Selecting one of the crystals of four elements by its Fermi velocity

The aim is to find, among 12 crystals of four elements, a crystal whose Fermi velocity is 2.8 ×10⁵ m/s within 0.2 ×10⁵ m/s. Each candidate is calculated in turn with LDA in FLEUR. The crystal structures had been relaxed beforehand with a different method, PBE+D3(BJ). The candidates and their known mean atomic masses are listed below.

\begin{tabular}{lr}
\hline
candidate & mean atomic mass (u) \\
\hline
InAgNF (P3m1) & 63.9 \\
InBiNF (P3m1) & 89.2 \\
ZrMoPCl (Pmm2) & 63.4 \\
InHgSeS (P-6m2) & 106.6 \\
ScCuAsCl (R3m) & 54.7 \\
YAgNF (P3m1) & 57.4 \\
AlCuBrN (R3m) & 46.1 \\
AlAuBrN (R3m) & 79.5 \\
AuBiNF (P3m1) & 109.7 \\
AlAgNF (P3m1) & 42.0 \\
InAuSeS (P3m1) & 105.7 \\
AlAuPCl (R3m) & 72.6 \\
\hline
\end{tabular}

The choice of candidates is guided by earlier results for crystals of four elements. In these, the Fermi velocity is mostly higher when the mean atomic mass is higher.

The first calculation, for AlAuPCl, gives 4.7 ×10⁵ m/s. Too high a result calls for a lower mean atomic mass. The candidate ScCuAsCl, at 54.7 u, gives 2.5 ×10⁵ m/s. From a straight line through the last two results, the target lies at a mean atomic mass of about 57.1 u. The next candidate is YAgNF, with 57.4 u. Its result is 2.5 ×10⁵ m/s. The value lies below the target. The next choice is ZrMoPCl, with a higher mean atomic mass of 63.4 u. It gives 2.7 ×10⁵ m/s. This value is within the tolerance. The search ends with this crystal, after four runs.